For CaF2 (fluorite), the share of Ca replaced by Zn is sought at which the band gap equals 5.4 eV to within 0.2 eV. The band gap is calculated with r2SCAN using the unnamed code. The accessible settings are limited to 0, 25, 50, 75 and 100 %, and the answer is therefore confined to these values.

The first run, at 50 %, gave 5.1 eV. As the value is too low and the direction is not yet known, a second point was calculated at 100 %. The result was 4.3 eV. A linear estimate from the last two results places the target near 31 %. The run at 25 %, the closest setting available, gave 5.9 eV. The target of 5.4 eV is bracketed by the results for 25 % and 50 %, which are neighbours among the available settings. Both miss the tolerance, so no setting is accepted. The result for 50 % is the closest, at 5.1 eV. By linear interpolation the target would be reached at about 41 %.